**Search over share of N replaced by C for a target density of states near the Fermi level of NbN (WC type)**

Search over share of N replaced by C for NbN (WC type). Target density of states near the Fermi level: 0.11 states/eV per atom within 0.03 states/eV per atom. Each run is an r2SCAN+SOC calculation in the unnamed plane-wave code. The choice is limited to 0, 25, 50, 75 and 100 %. Runs at other settings are not possible.

Run 1, at 25 %: 0.36 states/eV per atom. The value lies above the target. A second run at 75 % should show the direction. It gives 0.63 states/eV per atom. That step went the wrong way. Turning back to 0 % gives 0.12 states/eV per atom. This is within the tolerance. The search ends here.